I wanted to find the pressure at which PbTiO3 (P4mm) had a lattice parameter c of 3.929 Å, to within 0.020 Å, and ran PBEsol calculations in VASP to find it. Runs were possible at 0, 4, 8 and 12 GPa and at no other settings.

The starting point was 0 GPa, and the run there gave 4.188 Å. Since pressure usually shortens the lattice parameters and the current value was too high, the next run went to 4 GPa. That run gave 4.001 Å. That moved in the right direction but fell short, so I went further, to 12 GPa, which gave 3.883 Å. A linear estimate from the previous two points gave about 8.9 GPa. I ran the nearest available setting, 8 GPa, which gave 3.929 Å. With 3.929 Å at 8 GPa, the target of 3.929 Å was met, after four runs.